Finding the share of As replaced by Sb at which AlTlAsP (P3m1) reaches a target lattice parameter a

We want the share of As replaced by Sb at which AlTlAsP (P3m1) has a lattice parameter a of 4.156 Å. A tolerance of 0.004 Å is allowed. The runs use PET-MAD-S 1.6 in UPET 0.3.1. The setting is limited to a fixed set. It can take 0, 25, 50, 75 and 100 %, and nothing in between.

At 25 %, the first run gives 4.145 Å.

This is too low. One run does not show which way to go. So a second run is made at 0 %. It gives 4.117 Å.

The change was in the wrong direction. We switch sides and run at 50 %. It gives 4.165 Å.

We stop here with no setting found. The results for 25 % and 50 % lie on either side of 4.156 Å, and no setting lies between them. Both miss the tolerance. The closest result is 4.165 Å, from 50 %. The target would be reached at about 39 % on a straight line.